With rSCAN in VASP, 11 crystals that contain gallium are calculated one at a time until a band gap within 0.100 eV of 1.507 eV is found. The crystal structures had been relaxed beforehand with PBEsol.

Below is the known mean atomic mass of every candidate.

```
candidate	structure	mean atomic mass (u)
GaInAg6	P4/mmm	104
BaGa2CdPd	P4/nmm	99
LiGa2CuS4	I-42m	42
AlGa3In2As3P3	Cm	65
SrGa2CdPd	P4/nmm	89
ScGa3O6	R3	35
Ga2AsP	Cm	61
ZnGa4CdO8	F-43m	42
GaTlTeSe	Fmmm	120
Sc2GaIn2N5	R3m	46
GaBi	zinc blende	139
```

Among crystals that contain gallium, earlier calculations indicate that a higher mean atomic mass usually goes with a smaller band gap, and the search is guided accordingly. The first candidate is ZnGa4CdO8, and its band gap comes out at 2.613 eV. This is too high, so a crystal with a higher mean atomic mass is taken next: AlGa3In2As3P3, with 65 u. It gives 1.164 eV. Joining the two latest results by a straight line places the target near a mean atomic mass of 60 u. Ga2AsP, with 61 u, is the nearest remaining candidate and yields 1.375 eV. Too low. Moving to a lower mean atomic mass, the search takes Sc2GaIn2N5, whose mean atomic mass is 46 u, and obtains 1.446 eV. The result matches the target of 1.507 eV, so this crystal is the one looked for, found after four runs.